**Dependence of the volume per atom of RuO2 (rutile) on biaxial strain in the (001) plane**

The biaxial strain in the (001) plane at which the volume per atom of RuO2 (rutile) reaches 10.55 Å³, within 0.02 Å³, is sought by calculations with GFN1-xTB in tblite. The available settings are limited to -1, 0, +1 and +2 %.

The search is started at +1 %, where 10.69 Å³ is obtained.
Because stretching a crystal usually gives it more volume, and the value so far is too high, the search was moved to 0 %. A value of 10.55 Å³ was found.
The tolerance is met, and the search is concluded after two runs.